Among 13 crystals that contain germanium, the aim is a formation energy of -1.48 eV/atom (tolerance 0.10 eV/atom). Candidates are calculated one by one using SevenNet-l3i5 in SevenNet 0.13.0.

For each candidate, the mean nearest-neighbour distance is known from earlier calculations and is listed below.

| candidate | structure | mean nearest-neighbour distance (Å) |
|---|---|---|
| CdGeN2 | P3m1 | 1.95 |
| BaSrGe2S6 | P-6m2 | 2.61 |
| Mn3Fe3Ge2 | R-3m | 2.47 |
| Zr4Ni7Ge6 | Im-3m | 2.52 |
| MgGeAs2 | Pna2_1 | 2.50 |
| Pt4Si3Ge | Pm | 2.45 |
| Zn2GeSnO6 | R3 | 1.97 |
| LuNbGe2O8 | I-4m2 | 1.83 |
| Ir6GePb | P-6m2 | 2.73 |
| Ni5Pt3Si5Ge3 | Pm | 2.35 |
| ZnGeO3 | R-3 | 1.93 |
| Si2GeO6 | C222 | 1.64 |
| GeO2 | rutile | 1.90 |

Among crystals that contain germanium, previous calculations indicate that those with a larger mean nearest-neighbour distance tend to have a higher formation energy. The search uses this trend. The search begins with Pt4Si3Ge. Its calculated formation energy is -0.63 eV/atom. Too high: the next candidate needs a smaller mean nearest-neighbour distance. CdGeN2, at 1.95 Å, yields 0.29 eV/atom. Contrary to the expected trend, CdGeN2 moves the result away from the target. The mean nearest-neighbour distance is clearly not the whole story. Since the value lies above the target, we choose Si2GeO6, a crystal with a smaller mean nearest-neighbour distance (1.64 Å). It returns -2.37 eV/atom. A linear estimate from the last two results places the target near a mean nearest-neighbour distance of 1.74 Å. The closest remaining candidate, LuNbGe2O8 at 1.83 Å, yields -2.30 eV/atom. Too low: the next candidate needs a larger mean nearest-neighbour distance. ZnGeO3, at 1.93 Å, yields -1.55 eV/atom. With the target of -1.48 eV/atom met, this crystal is the one sought, found after five runs.